We looked among 11 films with (100) faces that contain oxygen for one whose ionisation energy came to 6.9 eV, within 0.1 eV, calculating one candidate after another with PBE in VASP.

The band gap of the candidates had been calculated before, and the values appear in the table below.

| candidate | crystal structure | film | band gap (eV) |
|---|---|---|---|
| ZrHfO4(100) | Cmmm | 10.4 Å | 2.6 |
| BaFe2P2O8(100) | P-1 | 4.0 Å | 0.8 |
| CsNa2BO3(100) | Pmmn | 14.7 Å | 2.0 |
| KLaPdO3(100) | C2/m | 13.0 Å | 0.3 |
| LaCuSO(100) | P4/nmm | 4.0 Å | 1.3 |
| SiGeO4(100) | P-42_1m | 4.4 Å | 3.7 |
| ZrO2(100) | P4_2/mnm | 4.9 Å | 4.2 |
| Mg2Ti3O8(100) | C2/m | 4.9 Å | 2.8 |
| TiO2(100) | C2/m | 17.6 Å | 2.7 |
| TaNbO5(100) | Pmn2_1 | 9.6 Å | 2.1 |
| ScInO3(100) | C2/m | 17.5 Å | 2.0 |

The choice of candidates drew on a pattern seen earlier in films with (100) faces that contain oxygen: where the band gap was larger, the ionisation energy was mostly higher as well.

The search began with ScInO3(100), which gave 6.1 eV.

Too low, and the search moved to a larger band gap, choosing ZrHfO4(100) (2.6 eV), which gave 6.9 eV.

This crystal met the target, and the search ended there.